## Identifying a crystal with a target density among crystals that contain oxygen

We sought, among 9 crystals that contain oxygen, a crystal with a density of 3.150 g/cm³ to within 0.200 g/cm³. Candidates were calculated one after another with rSCAN using VASP 6.6.1.

The known values of the mean atomic mass for the candidates are given in the following table.

| candidate | structure | mean atomic mass (u) |
|---|---|---|
| Si2GeSnO8 | Pmmm | 31.29 |
| KAlGeO4 | P31c | 28.96 |
| KTaO3 | cubic perovskite | 53.61 |
| BaSc2ZrO6 | P4/mmm | 41.45 |
| TaO2F | P4/mmm | 57.99 |
| La5AlO9 | P3m1 | 57.70 |
| Tl2CO3 | P6_3/mcm | 78.13 |
| Si2SnO6 | C2 | 30.10 |
| SiO2 | P3_221 | 20.03 |

Earlier results for crystals that contain oxygen show that those with a higher mean atomic mass mostly have a higher density. This trend was used to guide the choice among the candidates.

The calculation for La5AlO9, taken first, gives 6.309 g/cm³.

Since the result is too high, KAlGeO4, whose mean atomic mass is lower at 28.96 u, was calculated next, giving 3.124 g/cm³.

This agrees with the target of 3.150 g/cm³ within the tolerance, so this crystal is the one sought, identified after two runs.